Search among 8 crystals of space group C2/m that contain chlorine for a band gap of 2.674 eV within 0.200 eV, calculating one candidate at a time with PBE in the unnamed code.

Each candidate already has a calculated volume per atom, listed below.

| candidate | volume per atom (Å³) |
|---|---|
| Na3LiH8Cl4O4 | 13.82 |
| Ba2SiN2Cl2 | 26.80 |
| Bi3Sb4Cl3 | 33.51 |
| MgH4Cl2O2 | 13.85 |
| NaLi3H8Cl4O4 | 12.39 |
| Sn6As3I2Cl | 30.53 |
| Cs4NbBiBr4Cl8 | 38.98 |
| Sr2SiN2Cl2 | 23.23 |

Earlier results for crystals of space group C2/m that contain chlorine show that those with a larger volume per atom mostly have a smaller band gap. This guides the choice.

Run 1 is Cs4NbBiBr4Cl8, with band gap at 0.525 eV.

That is too low, so the next candidate has a smaller volume per atom: Sn6As3I2Cl, with 30.53 Å³. It gives 0.000 eV.

Contrary to the guide, Sn6As3I2Cl is further off. Volume per atom alone does not set the result. Continuing. To raise the value, the next choice has a smaller volume per atom: Sr2SiN2Cl2, with 23.23 Å³, giving 2.649 eV.

This crystal meets the target of 2.674 eV within tolerance. Search ends.